CoSn (P6/mmm): setting the density by share of Co replaced by Ir

Goal: find the share of Co replaced by Ir at which CoSn (P6/mmm) has a density of 12.6 g/cm³ within 0.2 g/cm³, using PET-OMat-S calculations in UPET. Runs are possible only at 0, 33.3, 66.7 and 100 %.

With 66.7 % as the starting point, the value is 11.4 g/cm³. That is too low, and one run does not show which way to go, so a second run follows at 0 %. It gives 8.6 g/cm³. Drawing a straight line through the last two points puts the target near 95 %, so 100 % comes next and gives 12.6 g/cm³. The target of 12.6 g/cm³ is met within the tolerance, and the search is complete after three runs.